### Crystals that contain antimony screened for a target band gap

Using VASP with HSE06, the band gap was computed candidate by candidate to find which of 10 crystals that contain antimony comes to 1.040 eV within 0.100 eV. All crystal structures were relaxed beforehand with PBEsol. Already available for all candidates is the mean atomic mass, as listed here.

| candidate | mean atomic mass (u) |
|---|---|
| NiSb (NiAs type) | 90 |
| Sr6BiSbN2 (Fm-3m) | 88 |
| ScPb2SbO6 (Fm-3m) | 68 |
| BaMg2SbAs (C2/m) | 77 |
| Ga3BSb2N2 (Pm) | 61 |
| Al2BSbP2 (P3m1) | 41 |
| Na3SbS4 (I-43m) | 40 |
| Mg2SbCl (R3m) | 51 |
| Ga5Sb2AsP2 (Pm) | 73 |
| Al2Ga3InSb6 (P31m) | 92 |

Among crystals that contain antimony, a higher mean atomic mass has mostly gone with a smaller band gap in earlier results, and the choice of candidates follows this trend.

The search opens with NiSb, whose band gap comes out at 0.000 eV.

Since the value is below the target, the next choice is Ga5Sb2AsP2, whose mean atomic mass is lower at 73 u. The result is 0.995 eV.

The search stops with Ga5Sb2AsP2, which gives 0.995 eV and so meets the target.